## Finding the pressure that gives Na (bcc) a chosen elastic constant C12

At which pressure does the elastic constant C12 of Na (bcc) reach 29 GPa, within 1 GPa? This section answers the question with PET-OMAD-S calculations in UPET 0.3.1. The runs can only be made at the following settings: 0, 2, 4, 6 and 8 GPa.

The search begins with a run at 0 GPa, which gives 8 GPa. The first run used a setting at one end of the range, and its value came out too low. Only settings on one side remain, so the next run uses 2 GPa. It gives 14 GPa. The last step went the right way but not far enough. The next run goes further, to 4 GPa, and gives 19 GPa. A linear estimate from the last two runs puts the target near 8.0 GPa. The nearest setting we can use is 8 GPa. It gives 29 GPa. With this result close enough to 29 GPa, the search ends after four runs.